### Screening crystals that contain lithium for a target exciton binding energy

Which of 12 crystals that contain lithium has an exciton binding energy of 2.337 eV within 0.070 eV is determined by HSE06+BSE calculations in VASP, one candidate at a time. The calculations use structures relaxed with HSE06. Earlier calculations give the refractive index at 589 nm with excitons of each candidate, listed below.

| candidate | refractive index at 589 nm, with excitons |
|---|---|
| Li6I3N (P-3m1) | 2.41 |
| Li2MoO4 (spinel) | 1.89 |
| K5Li3O4 (P-43m) | 2.02 |
| LiBF4 (Cmcm) | 1.36 |
| LiNb2AgO6 (R3) | 2.36 |
| Li6PIO5 (F-43m) | 1.86 |
| Li6NCl3 (P-3m1) | 2.04 |
| Li6PBrO5 (F-43m) | 1.77 |
| LiTaNbAgO6 (R3) | 2.36 |
| Li6Br3N (P-3m1) | 2.19 |
| LiAgB2O4 (I-4) | 1.85 |
| KLi7O4 (P-43m) | 1.82 |

In crystals that contain lithium, earlier results link a higher refractive index at 589 nm with excitons mostly to a smaller exciton binding energy. This trend guides which candidate comes next.

We start with Li6NCl3, which gives 0.617 eV. Too low, so we move to a lower refractive index at 589 nm with excitons: LiBF4, with 1.36, gives 2.355 eV. This crystal satisfies the target within tolerance and is the one sought.